### Pressure required for a target lattice parameter c in ZrTi2Pb3O9 (Cmmm)

Search over pressure for ZrTi2Pb3O9 (Cmmm). Goal: lattice parameter c 4.0265 Å ± 0.0020 Å. Each run uses r2SCAN in VASP 6.6.1. The available settings are limited to 0, 1.5, 3 and 4.5 GPa.

First run, at 4.5 GPa: 4.0060 Å. Pressure usually shortens the lattice parameters. With the value too low, the next run uses 3 GPa and gives 4.0160 Å.

From a straight line through the two latest results, the target is expected near 1.4 GPa. At 1.5 GPa, the nearest setting available, the result is 4.0263 Å. This meets the target of 4.0265 Å within tolerance, so no further runs are needed.